Finding the strain along [001] under uniaxial stress that gives Bi2SeO2 (I4/mmm) a chosen minimum direct gap

For Bi2SeO2 (I4/mmm), the minimum direct gap is to be brought to 2.219 eV within 0.004 eV by choosing the strain along [001] under uniaxial stress. Runs use HSE06@PBE in GPAW 26.7.0. The structures had been relaxed beforehand with PBEsol. Calculations are limited to -2.4, -1.6, -0.8 and 0 %.

First run at -1.6 %: the result is 2.199 eV. The value is below the target. With only one run the direction is unclear, so -0.8 % is tried next, giving 2.217 eV. That meets the target of 2.219 eV within the tolerance, so no further runs are needed.